### Screening crystals of space group P4/nmm by formation energy

Which of 12 crystals of space group P4/nmm has a formation energy of −0.595 eV/atom, within 0.080 eV/atom? The formation energy is calculated for one candidate at a time with LDA in SIESTA. From earlier calculations, the candidates have the following mean nearest-neighbour distances:

```
candidate  mean nearest-neighbour distance (Å)
BaZnAsF                                 2.5711
GaSb                                    2.9904
Sn2PbO3                                 2.2525
YIO                                     2.5774
KMgBi                                   3.1689
NaMgSb                                  2.9436
NaLiTe                                  2.8589
Sb2POF                                  2.4257
SnPbO2                                  2.2645
BaNiS2                                  2.4661
TaMo                                    2.7306
GeSnO2                                  2.1505
```

Among crystals of space group P4/nmm, a larger mean nearest-neighbour distance has mostly gone with a higher formation energy in earlier results, and the search uses this.

The search starts with SnPbO2, which yields −1.417 eV/atom. Since the value falls short of the target, we pick BaZnAsF, with a larger mean nearest-neighbour distance of 2.5711 Å. Its result is −2.072 eV/atom. Contrary to what its mean nearest-neighbour distance suggests, the value for BaZnAsF moved away from the target. Factors other than the mean nearest-neighbour distance matter, and the search goes on. To raise the value, the next choice has a larger mean nearest-neighbour distance: KMgBi, with 3.1689 Å, giving −0.566 eV/atom. This crystal is the match, and the search concludes.